# Searching crystals of space group P4mm for a given density

Among 9 crystals of space group P4mm, which one has a density of 5.9 g/cm³, within 0.2 g/cm³? I find out with AM05 calculations in VASP, one crystal at a time. For each candidate I already have the mean atomic mass, shown in the table below.

```
candidate,mean atomic mass (u)
BaZrTiSnO6,49.1
CoNiCu3Pt,83.9
PbZrO3,69.3
FeCo3Ni3Pd,64.4
Na2Mg2CS,23.1
ZrGeO3,42.4
Sr2ZrTiO6,41.0
TiGeO3,33.7
Mg2Ag2CS,51.4
```

To pick candidates, I rely on what earlier results show for crystals of space group P4mm: those with a higher mean atomic mass mostly have a higher density.

1. I begin the search with Na2Mg2CS and obtain 2.1 g/cm³.
2. The result is below the target. I therefore choose BaZrTiSnO6, with a higher mean atomic mass of 49.1 u, and get 5.9 g/cm³.

It matches the target of 5.9 g/cm³ within the tolerance, so this is the crystal I was looking for.